**Target band gap of WMo3SeS7 (P3m1): scan over biaxial strain in the (0001) plane**

We searched for the biaxial strain in the (0001) plane that brought the band gap of WMo3SeS7 (P3m1) to 0.398 eV, within 0.020 eV, using PBEsol calculations in GPAW 26.7.0. The calculations started from crystal structures that had been relaxed with PBE+D3(BJ). Runs could be carried out only at -1, 0, +1 and +2 %.

A first run was made at 0 %. It gave 0.514 eV.

Because the value was too high and one run could not tell the direction, the next run was placed at +2 %. It gave 0.207 eV.

A linear estimate from the last two runs put the target at about +0.8 %, so we ran at +1 %, the closest setting available. It gave 0.392 eV.

With this result inside the tolerance, the search was complete after three runs.